### On the choice of biaxial strain in the (10-10) plane that gives InAlN2 (P3m1) a desired minimum direct gap

This section follows a search for the biaxial strain in the (10-10) plane that gives InAlN2 (P3m1) a minimum direct gap of 2.04 eV, within 0.01 eV, the minimum direct gap being calculated with G0W0@PBEsol in VASP. Before these calculations were made, the structures had been relaxed with a different method, PBEsol. Runs are possible at no settings other than -3.6, -2.4, -1.2 and 0 %, so the question can be answered only to within the spacing of this set.

Starting at 0 %, one obtains 1.86 eV.

The search began at an end of the available settings, where the result proved too low. With every remaining option on the opposite side, the natural next step was -1.2 %, and it produced 1.94 eV.

A linear estimate from the last two results places the target at about -2.7 %, so the next run is made at -2.4 %, the closest setting available, and gives 2.00 eV.

Drawing a straight line through the last two points, one expects the target near -3.2 %. The run at -3.6 %, the nearest setting to this, yields 2.04 eV.

This lies within the tolerance, and the search ends here.